## Selection of a crystal from crystals that contain gallium by its minimum direct gap

Using r2SCAN in GPAW, we compute the minimum direct gap of 9 crystals that contain gallium one by one until a candidate reaches 2.17 eV within 0.06 eV. A preceding relaxation with PBE provides the crystal structures used here.

All candidates come with a known mean atomic mass, given in the following table.

```json
[
  {"candidate": "Ga5SbP4", "structure": "Imm2", "mean atomic mass (u)": 59},
  {"candidate": "AlGa2InP4", "structure": "Cm", "mean atomic mass (u)": 51},
  {"candidate": "AlGa2InO6", "structure": "R3", "mean atomic mass (u)": 38},
  {"candidate": "GaInO3", "structure": "R32", "mean atomic mass (u)": 47},
  {"candidate": "ScGaIn2O6", "structure": "P-6m2", "mean atomic mass (u)": 44},
  {"candidate": "GaCuPCl", "structure": "R3m", "mean atomic mass (u)": 50},
  {"candidate": "GaCdS2Cl", "structure": "P2/m", "mean atomic mass (u)": 56},
  {"candidate": "Ga4AsP3", "structure": "P-43m", "mean atomic mass (u)": 56},
  {"candidate": "Ga10SbAsP8", "structure": "Pm", "mean atomic mass (u)": 57}
]
```

The choice of candidates follows a trend seen in earlier results for crystals that contain gallium. In these, a higher mean atomic mass usually comes with a smaller minimum direct gap.

Our first calculation, for AlGa2InP4, gives 1.60 eV. A lower mean atomic mass should raise the result, so we calculate ScGaIn2O6, with 44 u, and find 2.34 eV. A straight line through the last two results puts the target at a mean atomic mass of about 46 u. Of the remaining candidates, GaInO3 comes closest (47 u) and gives 2.15 eV. We reach the target with GaInO3, at 2.15 eV, after three runs in total.